We seek, among 11 crystals of space group P4/mmm that contain fluorine, a crystal whose longitudinal speed of sound equals 3.22 km/s to within 0.10 km/s, calculating the longitudinal speed of sound of each candidate in turn with UPET using PET-OMAD-S.

For all candidates the mean atomic mass is available in advance, as the following table shows.

| candidate | mean atomic mass (u) |
|---|---|
| HfSF2 | 62 |
| Na2HF | 16 |
| BaSrF4 | 50 |
| BaPbF4 | 70 |
| TiSF2 | 29 |
| SrPbF4 | 62 |
| SrCaF4 | 34 |
| K2HF | 25 |
| ZrSF2 | 40 |
| SnSF2 | 47 |
| Cs2HF | 71 |

Earlier results for crystals of space group P4/mmm that contain fluorine show that those with a higher mean atomic mass mostly have a lower longitudinal speed of sound, and this trend guided the choice of candidates. Beginning with BaSrF4, one obtains a longitudinal speed of sound of 4.60 km/s. Too high a result leads next to BaPbF4, whose mean atomic mass of 70 u is higher, and the calculation gives 3.70 km/s. The value lies above the target, which points to a candidate whose mean atomic mass is higher. For Cs2HF, with 71 u, the result is 2.65 km/s. After three runs, the search ends without a match. Both the accumulated results and the selection rule point to a mean atomic mass between 70 u and 71 u for the sought crystal, but no remaining candidate lies in this range, and the nearest result, 3.70 km/s, belongs to BaPbF4.